## Finding the biaxial strain in the (100) plane at which InCu3Ag2Sn2 (Pm) attains a chosen density

I sought the biaxial strain in the (100) plane at which the density of InCu3Ag2Sn2 (Pm) reaches 8.76 g/cm³ within 0.01 g/cm³, using r2SCAN calculations in VASP. Calculations can be carried out only at the following settings: -2, -1, 0, +1 and +2 %.

I started the search at +1 %, which gave 8.66 g/cm³. It is known that stretching a crystal usually lowers its density. As my value so far was too low, I moved to -1 %, where the calculation gave 8.83 g/cm³. A linear estimate from the last two runs places the target near -0.2 %. I therefore ran at 0 %, the closest setting available, and obtained 8.75 g/cm³. The result agrees with the target within the tolerance, and the search was complete after three runs.